The question addressed is which strain along [110] under uniaxial stress gives Si (diamond) a volume per atom of 20.09 Å³ to within 0.03 Å³. The answer comes from a series of PBEsol calculations in Quantum ESPRESSO. No runs can be made between the listed settings, which are -2.4, -1.2, 0, +1.2 and +2.4 %.

The search begins at 0 %, where the calculation gives 20.04 Å³. The value obtained so far is too low. Because stretching a crystal usually gives it more volume, the search moves to +1.2 %, which gives 20.17 Å³. No available setting meets the tolerance. The target of 20.09 Å³ lies between the results of the neighbouring settings 0 % and +1.2 %, but both miss it by too much. Of the two, 0 % comes closest with 20.04 Å³, and linear interpolation places the target at roughly +0.5 %.